**Finding the pressure that gives SnBiSbS4 (I-4m2) a chosen density**

The task is to find the pressure that brings the density of SnBiSbS4 (I-4m2) to 5.59 g/cm³, within 0.01 g/cm³. Each run is a PBE calculation in VASP 6.6.1. Runs are available only at 0, 1, 2 and 3 GPa.

The starting point is 0 GPa. There the value is 5.31 g/cm³. So far the value is too low. We know that pressure raises the density. The search therefore moves to 2 GPa. The result is 5.50 g/cm³. Fitting a straight line to the last two runs gives about 2.9 GPa. So the next run is at 3 GPa. It gives 5.59 g/cm³. The result is close enough to 5.59 g/cm³. The search is complete after three runs.